GPAW calculations with PBEsol guide the search. The target is a minimum optical phonon frequency of 419 cm⁻¹ for MoP (WC type), within 1 cm⁻¹. We vary the biaxial strain in the (0001) plane. The runs exist for -2.4, -1.2, +1.2 and +2.4 %, and for no other settings.

The search starts at +2.4 %, with a result of 386 cm⁻¹. With the first run placed at the extreme end of the range and its result too low, the search could only move in one direction. +1.2 % was therefore tried next, giving 400 cm⁻¹. Fit a straight line to the last two points. It predicts the target at about -0.4 %. At -1.2 %, the nearest setting, we obtain 416 cm⁻¹. One step more in the same direction: -2.4 %. The result is 419 cm⁻¹. This lies within the tolerance of the target, so the search ends.